Li2CN2 (I4/mmm): pressure required for a given effective hole mass

We look for the pressure at which Li2CN2 (I4/mmm) has an effective hole mass of 1.027 mₑ, within 0.008 mₑ. The runs use PBEsol in SIESTA 5.4.2. Admissible settings: 0, 3, 6 and 9 GPa. No intermediate values can be computed.

At 0 GPa, the first run yields 1.152 mₑ. The first run, made at the end of the available range, gave too high a value. This leaves the settings on one side only. Of these, 6 GPa is next, and it yields 1.030 mₑ. The tolerance is met, so no further run is needed.